The lattice parameter a of SrSnBr4 (P4/nmm) as the pressure is varied

We sought the pressure at which the lattice parameter a of SrSnBr4 (P4/nmm) reaches 5.413 Å, within 0.010 Å. The lattice parameter a was calculated with r2SCAN+rVV10 in VASP 6.6.1. Only 0, 1, 2, 3 and 4 GPa are available as settings for the runs.

The run at 0 GPa gives 5.605 Å. The current result is too high. Because pressure usually shortens the lattice parameters, the search moved to 2 GPa, which gave 5.496 Å.

The step was in the right direction but too short. A run at 3 GPa gives 5.452 Å. The linear estimate is 3.9 GPa. The nearest setting we can use is 4 GPa. It gives 5.413 Å. This lies within the tolerance, which ends the search after four runs.